Using VASP and PBE, we search for the biaxial strain in the (010) plane at which GaIn2As2N (Imm2) reaches a density of 5.66 g/cm³ within 0.01 g/cm³. Calculations are available only at the following settings: 0, +0.8, +1.6 and +2.4 %.

A first calculation at 0 % returns 5.72 g/cm³. Recall that stretching a crystal usually lowers its density. The value so far being too high, the next run takes +1.6 %, and the result is 5.59 g/cm³.

Next, a straight line through the two latest points suggests about +0.74 %. The nearest available choice, +0.8 %, yields 5.66 g/cm³. That value lies close enough to the target of 5.66 g/cm³, and the search stops after three runs.